# The band gap of ZnS (wurtzite) and the share of Zn replaced by Mg needed to reach a given value

Using GLLB-SC in GPAW, we search for the share of Zn replaced by Mg at which the band gap of ZnS (wurtzite) equals 4.053 eV to within 0.100 eV. The geometries entering these calculations come from a prior relaxation with PBEsol. The calculations, however, can be carried out only at 0, 16.7, 50, 83.3 and 100 %, so any answer has to come from among these settings.

We begin at 0 %, where the calculation yields 3.826 eV.

The first run was made at one end of the range of settings, and its value came out too low. Only settings on one side of it are left to try, so we turn next to 50 %, which gives 4.940 eV.

If we draw a straight line through the last two results, it meets the target at roughly 10 %. We therefore run at 16.7 %, the closest setting available, and obtain 4.070 eV.

Since this is within the tolerance of the target, the search ends at this point.